## Finding the pressure that gives SnPbTeS (R3m) a chosen mean nearest-neighbour distance

For SnPbTeS (R3m), we look for the pressure that brings the mean nearest-neighbour distance to 2.96 Å, allowing a tolerance of 0.01 Å. Each run is a rev-vdW-DF2 calculation in VASP. For this question, results are available only for 0, 1.5, 3, 4.5 and 6 GPa.

We begin at 0 GPa, which gives 3.01 Å. The result is too high. Physics helps with the next choice here: pressure usually brings the atoms closer together. Following this, we move to 1.5 GPa, which gives 2.98 Å.

Fitting a straight line to the last two points, we expect the target at roughly 2.5 GPa. The closest available choice, 3 GPa, yields 2.96 Å. Since this falls within the tolerance, the search ends after three runs.